The mean nearest-neighbour distance of In2SeS (P-6m2) is to be brought to 2.579 Å, within 0.001 Å, by adjusting the biaxial strain in the (0001) plane. All runs use SevenNet-l3i5+D3(BJ) in SevenNet. Results can be obtained at -1.6, -0.8, 0, +0.8 and +1.6 %. Intermediate or additional settings are not available.

The search begins at 0 %, which gives 2.592 Å. At this stage the result is too high. It is known that stretching a crystal usually moves its atoms apart. The search therefore moves to −0.8 %, where the value is 2.585 Å.

A straight line through the last two runs reaches the target at about −1.49 %. The nearest available setting, −1.6 %, gives 2.579 Å. With 2.579 Å at −1.6 %, the requirement is satisfied. In all, three runs were made.